Picking a crystal by density from among crystals of space group Pm-3m

The question here is which of 10 crystals of space group Pm-3m has a density of 9.49 g/cm³, within 0.20 g/cm³. We calculate the density one candidate at a time with revPBE in VASP. The table below gives the mean atomic mass of each candidate, which we know in advance.

```
candidate	mean atomic mass (u)
Ag	107.9
C	12.0
Y	88.9
Tl	204.4
Ga	69.7
P	31.0
Pd	106.4
Sc	45.0
Se	79.0
Ni	58.7
```

To choose the next candidate, we lean on earlier results for crystals of space group Pm-3m, which show that those with a higher mean atomic mass mostly have a higher density. The first candidate is Ni, which gives 7.56 g/cm³. This is below the target. The next crystal is Pd, whose mean atomic mass of 106.4 u is higher. It gives 9.69 g/cm³. So this crystal is the one we wanted, and we are done.